Search over biaxial strain in the (001) plane for a chosen density in Ga8In2Sb5As5 (Cm)

The question is which biaxial strain in the (001) plane gives Ga8In2Sb5As5 (Cm) a density of 5.381 g/cm³, within 0.010 g/cm³. It is answered by calculations with PET-OMat-S, carried out in UPET. Calculations are available only at the following settings: -2, -1, 0, +1 and +2 %.

The first setting tried is 0 %, and the value there is 5.242 g/cm³.

Because stretching a crystal usually lowers its density, a value that is too low points the search towards −1 %, where the result is 5.312 g/cm³.

The last two runs, joined by a straight line, point to about −2.0 %. The nearest setting that can be used is −2 %, giving 5.383 g/cm³.

This is within the tolerance, and the search ends after three runs.